### Al4Ni5Cu3 (P3m1): the pressure that gives the wanted volume per atom

The aim is a volume per atom of 11.218 Å³ for Al4Ni5Cu3 (P3m1), within 0.050 Å³. The pressure required is searched for with PBEsol in SIESTA. No settings other than 0, 5, 10, 15 and 20 GPa were considered in the runs.

A first run at 0 GPa gives 11.534 Å³.

The result is too high, and pressure lowers the volume per atom. The next setting is therefore 5 GPa, for which 11.246 Å³ is obtained. The target is thus met within the tolerance after two runs.